### The strain normal to the plane of Na2CrInO4 (C2/m) as a function of biaxial strain in the (001) plane

The question addressed is which biaxial strain in the (001) plane brings the strain normal to the plane of Na2CrInO4 (C2/m) to -0.69 %, within 0.07 %. Answers are obtained from MACE-MPA-0 calculations carried out in MACE. Calculations are available only at the following settings: -1.5, -0.75, +0.75 and +1.5 %.

The initial setting is -0.75 %. This gives 0.37 %. So far the value is too high. It is known that a crystal that is stretched in a plane usually gets thinner across it. The search therefore moves to +0.75 %, and the result is -0.37 %.

A straight line through the last two results reaches the target at about +1.40 %. The nearest available setting, +1.5 %, gives -0.74 %. This value satisfies the tolerance, and the search therefore ends.